This search targets a uniaxial stress of 2.3 GPa, within 0.2 GPa, for GaInSbN (Pmc2_1). The variable is the strain along [001] under uniaxial stress, and PET-OMAD-S calculations in UPET 0.3.1 supply each value. We restrict the runs to -2, -1, +1 and +2 %, and no intermediate settings are computed.

The first run, at -1 %, gives -1.1 GPa. The search now has a value that is too low. Because more stretching needs more tensile stress, it turns to +1 %, and this run produces 1.2 GPa. A straight line through the last two runs reaches the target at about +2.0 %. The nearest available setting is +2 %, and it gives 2.4 GPa. This meets the target of 2.3 GPa within the tolerance, so no further runs are needed.